# Search over biaxial strain in the (001) plane for the mean nearest-neighbour distance of SiGeSn2 (P-4m2)

Looking for the biaxial strain in the (001) plane that gives SiGeSn2 (P-4m2) a mean nearest-neighbour distance of 2.596 Å (within 0.003 Å). Using LDA in CP2K. The available settings are 0, +1.2, +2.4 and +3.6 %. Nothing in between can be run.

First run at 0 %: 2.576 Å.

The result is too low. From physics, stretching a crystal usually moves its atoms apart. So the search goes to +2.4 %. It gives 2.601 Å.

Between 0 % and +2.4 %, then. Ran +1.2 %. Result: 2.588 Å.

+1.2 % and +2.4 % are neighbours, and the target of 2.596 Å falls between their results. Neither is close enough. The search ends without a match. Best is +2.4 %, at 2.601 Å. Linear interpolation gives about +1.9 % for the target.